The task is to find which of 16 crystals of four elements has a transverse speed of sound of 5.37 km/s, within 0.10 km/s. The transverse speed of sound is calculated for one candidate at a time with LDA in VASP. For all candidates the mean atomic mass is available in advance:

```
candidate,mean atomic mass (u)
AlTlAsP (Pmm2),84.31
AlGa2InO6 (R3),37.72
Sc2Al3GaN6 (P3m1),27.05
Al3SbAsP (Imm2),51.43
ZnCdSn2O6 (R3),51.12
Ca2ZrPbO6 (P4/mmm),47.46
NaNbSeS (P-6m2),56.73
ScAlGaN3 (P3m1),30.61
TaNbB2O8 (I-4m2),35.29
BaSrHf2O6 (Fm-3m),67.79
ZnGa2Se2S2 (Cmm2),60.98
K2TaNbSe6 (P4/mmm),82.59
BaSn2PbO6 (P4/mmm),67.79
AlGa4As3P2 (R3m),59.26
TaAlPb2O6 (P4/mmm),71.83
SnPbBi2O6 (R3),83.99
```

In earlier results for crystals of four elements, mean atomic mass and transverse speed of sound mostly change in opposite directions. Candidates are chosen accordingly.

1. The search starts with BaSrHf2O6, which gives 3.72 km/s.
2. Below target. Next is Ca2ZrPbO6, with a lower mean atomic mass (47.46 u). Result: 3.53 km/s.
3. Contrary to expectation, Ca2ZrPbO6 lies further from the target. Factors other than the mean atomic mass evidently matter, and the search goes on. Since the value is below the target, Sc2Al3GaN6 is chosen next for its lower mean atomic mass of 27.05 u. It yields 5.89 km/s.
4. A straight line through the last two results puts the target at a mean atomic mass of about 31.55 u. Of the remaining candidates, ScAlGaN3 comes nearest (30.61 u), and it gives 5.32 km/s.

With this result the target of 5.37 km/s is met. This is the crystal sought.